### Finding the pressure that gives SrPd2As2 (I4/mmm) a target minimum optical phonon frequency

We want to find the pressure at which SrPd2As2 (I4/mmm) has a minimum optical phonon frequency of 37 cm⁻¹, to within 1 cm⁻¹, using LDA in Quantum ESPRESSO 7.5. The settings open to us are 0, 2, 4 and 8 GPa, and no runs are possible in between.

The first run, at 0 GPa, gives 27 cm⁻¹.

Since the extreme setting we began with gave a value that was too low, the search could only proceed in one direction. Running 2 GPa next gave 37 cm⁻¹. With that, the result sits within the tolerance of the target, and the search closes after two runs.